Finding the strain along [100] under uniaxial stress that gives MgZn2Te3 (Cm) the wanted mean nearest-neighbour distance

The question is at which strain along [100] under uniaxial stress the mean nearest-neighbour distance of MgZn2Te3 (Cm) comes to 2.6788 Å, within 0.0005 Å. It is settled by r2SCAN calculations run in the unnamed code. Runs are possible only at 0, +1, +2 and +3 %.

Run one is at 0 % and gives 2.6721 Å.

Stretching a crystal usually moves its atoms apart. With the current value too low, that points to +2 %, which gives 2.6788 Å.

This is within the tolerance, so the search ends.